Search for the biaxial strain in the (100) plane at which Co2PdPtO4 (C2/m) reaches a set volume per atom

Using UPET 0.3.1 with PET-OMAD-S, I determine at which biaxial strain in the (100) plane the volume per atom of Co2PdPtO4 (C2/m) is 10.30 Å³, to within 0.05 Å³. My calculations are restricted to the settings -3, -1.5, 0, +1.5 and +3 %, so I cannot evaluate any value in between.

I begin with a run at 0 % and obtain 10.06 Å³. The result so far is too low. Since stretching a crystal usually gives it more volume, I move to +3 %, which gives 10.52 Å³.

I estimate the target at about +1.6 % with a straight line through the previous two runs. Running at +1.5 %, the nearest setting, I obtain 10.29 Å³. This is close enough to 10.30 Å³, so no further run is needed.